Which of 13 films that contain aluminium has an electron affinity of 3.0 eV, within 0.1 eV? The electron affinity is calculated with r2SCAN in the unnamed code, one candidate at a time.

For each candidate, the band gap is known from earlier calculations. The table shows these values.

```
candidate             crystal structure                     film  band gap (eV)
TiAlBi2O6(11-20)                    R-3                   11.1 Å           1.55
Al2O3(001)                         C2/m                    5.5 Å           3.86
YAlO3(11-20)                       R-3c                   10.6 Å           4.76
AlAs(10-10)                    wurtzite                   13.9 Å           1.84
AlSiP3(001)                        Pnma                   12.1 Å           0.66
LiAlO2(11-20)                      R-3m                    5.6 Å           4.22
AlInO3(11-20)                       R3c                    5.2 Å           2.18
Al3InN4(11-20)                     P3m1                    6.4 Å           1.82
Zn7Al7As2P5S7(11-20)                  –  13 Å, As at the surface           2.16
AlAgHg2S4(100)                    I-42m                   11.5 Å           1.58
Al2Ga3InSb6(010)                     Cm                    6.6 Å           0.27
AlGa4P5(100)                       Imm2                    3.9 Å           2.31
Sc4AlInN6(010)                     C2/m                   14.0 Å           0.93
```

Earlier results for films that contain aluminium show that a larger band gap mostly goes with a smaller electron affinity. This guides the choice among these candidates.

The first candidate is Al3InN4(11-20). Its electron affinity comes out at 3.7 eV.

Above target. We move to a larger band gap and calculate AlGa4P5(100), at 2.31 eV. This gives 3.6 eV.

The result is above the target, so we pick a crystal with a larger band gap. This is Al2O3(001), with 3.86 eV. It yields 3.0 eV.

This crystal is the one we were looking for. The search ends after three runs.